In this part I wanted to find out at which biaxial strain in the (0001) plane the volume per atom of Si7C (R3) reaches 15.84 Å³, within 0.02 Å³. To answer this I ran calculations with Tersoff in LAMMPS. The settings available to me were -0.8, 0, +0.8 and +1.6 %, and no others.

I started at 0 % and got 15.55 Å³.
The value so far was too low. Since stretching a crystal usually gives it more volume, I moved to +1.6 %, which gave 15.85 Å³.
The result is within the tolerance, which ended the search after two runs.